Among 10 films with (010) faces, one with a minimum direct gap of 1.55 eV is wanted. Results within 0.10 eV count as a match. The minimum direct gap comes from PBE calculations in VASP 6.6.1, done for one candidate after another.

We begin with known values. The following table gives the mean nearest-neighbour distance of each candidate from earlier calculations.

| candidate | crystal structure | film | mean nearest-neighbour distance (Å) |
|---|---|---|---|
| AlGa3AsP3(010) | Cm | 5.9 Å | 2.375 |
| Mg3CdO4(010) | Cm | 6.7 Å | 1.961 |
| Al3Ga2Sb2As3(010) | Cm | 6.3 Å | 2.519 |
| Al4AsP3(010) | Cm | 7.9 Å | 2.361 |
| Si2N2O(010) | Cmc2_1 | 8.3 Å | 1.654 |
| Ga2InN3(010) | Imm2 | 15.0 Å | 1.976 |
| Ga3SbAs2(010) | Imm2 | 18.8 Å | 2.520 |
| MgZn2CdO4(010) | Cm | 5.1 Å | 1.954 |
| Si3GeO8(010) | Immm | 9.1 Å | 1.761 |
| Ga4InSb2As3(010) | Imm2 | 8.5 Å | 2.553 |

The choice of candidate follows earlier results. For films with (010) faces, the minimum direct gap mostly falls as the mean nearest-neighbour distance rises.

The first crystal to be calculated is Ga2InN3(010). It gives 0.76 eV.

The value lies below the target. A crystal with a smaller mean nearest-neighbour distance is therefore next. This is Si3GeO8(010), at 1.761 Å. The result is 2.85 eV.

Following a linear estimate, the target should lie at a mean nearest-neighbour distance of about 1.895 Å. No remaining crystal is closer to this than MgZn2CdO4(010), at 1.954 Å. Its result is 1.49 eV.

The target of 1.55 eV is met within the tolerance. The search over crystals took three runs.